### Identifying a crystal with the required electron affinity from among sheets that contain tellurium

Which of 12 sheets that contain tellurium has an electron affinity of 4.486 eV, within 0.030 eV? Candidates are calculated one by one, using r2SCAN+rVV10 in VASP 6.6.1. The geometries used here are those obtained from an earlier relaxation with r2SCAN+D3(BJ).

For each candidate, the band gap from previous calculations is tabulated below.

| candidate | form | band gap (eV) |
|---|---|---|
| Bi2Te2S | turned 180°, Te over Te | 1.03 |
| CrSiTe3 | 2 layers | 0.66 |
| Sb4Te5Se | 2 layers | 0.55 |
| In2TeSe | single layer | 1.80 |
| BiSbTeSe2 | turned 180°, Se over Se | 1.01 |
| Ga5InTe6 | 2 layers | 1.23 |
| ThTe2I2 | 2 layers | 1.37 |
| Hf2TeSe2S | single layer | 0.41 |
| Sb6Te7Se2 | 2 layers | 0.60 |
| CrGeTe3 | 2 layers | 0.61 |
| Ga2In4TeSe5 | single layer | 1.50 |
| Al2GaTe3 | single layer | 1.99 |

In sheets that contain tellurium, earlier calculations show the electron affinity tending to be smaller when the band gap is larger. Candidates are chosen with this in mind.

We began with CrSiTe3, which gives 4.573 eV. Being too high, this points towards a larger band gap. The candidate BiSbTeSe2, with a band gap of 1.01 eV, gives 4.700 eV. The result for BiSbTeSe2 moved away from the target, contrary to the rule of thumb, so the band gap is not the only factor at work. Being too high, this points towards a larger band gap. The candidate Ga5InTe6, with a band gap of 1.23 eV, gives 3.915 eV. From the last two results, a linear estimate puts the target at a band gap of roughly 1.07 eV. Among those left, Bi2Te2S is nearest with 1.03 eV. It yielded 4.506 eV. This crystal meets the requirement, and no further candidates need checking.